## CdS (zinc blende): adjusting pressure to reach a given band gap

The question is which pressure gives CdS (zinc blende) a band gap of 1.994 eV, allowing a deviation of 0.008 eV. I answer it with VASP, at the G0W0@PBE level. Before these calculations I relaxed the crystal structures with a different method, PBEsol. The available settings are limited to 0, 1, 2 and 4 GPa. No other settings can be run.

The first run, at 0 GPa, gives 1.925 eV.

The first run used a setting at one end of the available range, and its result was too low. Only the settings on one side of it are left, so I run 1 GPa next. It gives 1.972 eV.

The last step went the right way but not far enough, so I go on to 2 GPa. It gives 2.011 eV.

I end the search without a match. Between 1 GPa and 2 GPa, two neighbouring settings, the result passes 1.994 eV, yet both fall outside the tolerance. Of the two, 2 GPa comes closest with 2.011 eV. Interpolating linearly, I place the target at about 1.6 GPa.

The table below gathers every run from this entry, in the order I carried them out.

| pressure (GPa) | band gap (eV) |
|---|---|
| 0 | 1.925 |
| 1 | 1.972 |
| 2 | 2.011 |